Calculations with TPSS in VASP were run one candidate at a time to find which of 9 crystals of space group P3m1 that contain sulfur had a band gap of 2.2 eV, within 0.1 eV. The geometries came from an earlier relaxation with PBEsol. Before the search, the mean atomic mass of every candidate was already known. The values are listed here.

```
candidate  mean atomic mass (u)
MgZnSeS                   50.18
Cd8Se3S5                  81.03
Zn2SeS                    60.45
Mg8Se3S5                  36.98
Cd2SeS                    83.96
ZnPbSeS                   95.90
HgPbSeS                  129.71
Hg2SeS                   128.05
MgCd5S6                   64.89
```

We used a trend seen in earlier results for crystals of space group P3m1 that contain sulfur: a higher mean atomic mass mostly went with a smaller band gap.

We started with Zn2SeS, which gave 1.7 eV. The value fell short of the target, so the search turned to a crystal with a lower mean atomic mass, Mg8Se3S5 at 36.98 u. The result was 2.9 eV. The last two results, joined by a straight line, suggested a mean atomic mass of about 50.67 u. The next run was therefore for MgZnSeS, at 50.18 u, and gave 2.1 eV. The calculation for MgZnSeS gave 2.1 eV, which met the target of 2.2 eV. In total, three runs were needed.